# Selecting from crystals of space group I-4m2 by estimated Vickers hardness

Task: among 8 crystals of space group I-4m2, identify one whose estimated Vickers hardness is 3.4 GPa to within 0.4 GPa. The estimated Vickers hardness is obtained with PBE calculations in CP2K 2026.2, one crystal at a time.

Earlier calculations give the bulk modulus of each candidate, listed below.

| candidate | bulk modulus (GPa) |
|---|---|
| AlB2P3 | 124 |
| AlB2N3 | 284 |
| In3SbP2 | 50 |
| SiGe | 73 |
| In3Sb2As | 40 |
| Al2InAs2N | 78 |
| Al3SbAs2 | 59 |
| AlB2As3 | 99 |

Earlier results for crystals of space group I-4m2 show that those with a higher bulk modulus mostly have a higher estimated Vickers hardness. This guides the choice. The first candidate is AlB2As3. Its estimated Vickers hardness comes out at 11.4 GPa. Above target, so the next candidate has a lower bulk modulus. This is In3Sb2As, at 40 GPa, giving 3.1 GPa. This crystal therefore meets the requirement, which ends the search.